### Maximum atomic spin moment screening across films with (110) faces

Among 14 films with (110) faces, a crystal with a maximum atomic spin moment of 3.113 μB ± 0.100 μB is sought. Candidates are calculated one by one with PBE in FLEUR MaX-R8.1. The candidates and their density of states near the Fermi level, taken from earlier calculations:

\begin{tabular}{lrrr}
\hline
candidate & crystal structure & film & DOS within 0.2 eV of the Fermi level (states/eV per atom) \\
\hline
MnO(110) & rock salt & 9.4 Å & 0.575 \\
CoRu2Sn(110) & Heusler & 8.8 Å & 1.613 \\
Al3Ni5W2(110) & – & 10 Å, W at the surface & 0.872 \\
CoNiPt2(110) & Pmmm & 8.7 Å & 1.246 \\
FePd(110) & P4/mmm & 9.6 Å & 0.880 \\
Hf2Fe3Co5(110) & – & 10 Å, Hf at the surface & 0.635 \\
Ga2Fe3Co5(110) & – & 10 Å, Ga at the surface & 0.541 \\
Fe2CoNi(110) & Pmmm & 8.2 Å & 1.173 \\
Fe3Ni5Ru2(110) & – & 9 Å, Ru at the surface & 1.071 \\
AlFe(110) & CsCl type & 16.3 Å & 1.035 \\
Mn2ZnAl(110) & P4/mmm & 7.7 Å & 0.868 \\
NiPt(110) & P4/mmm & 11.5 Å & 1.520 \\
FeNi2(110) & I4/mmm & 5.3 Å & 1.173 \\
BeFeNi2(110) & P4/mmm & 7.2 Å & 0.767 \\
\hline
\end{tabular}

Among films with (110) faces, a higher density of states near the Fermi level mostly goes with a smaller maximum atomic spin moment, according to earlier results. The choice of the next candidate follows this trend.

Run 1: Fe3Ni5Ru2(110), maximum atomic spin moment 2.758 μB.

Since the result falls short of the target, the search turns to FePd(110), whose density of states near the Fermi level is lower, at 0.880 states/eV per atom. Its result is 3.176 μB.

With a deviation from 3.113 μB inside the tolerance, this crystal is the one sought.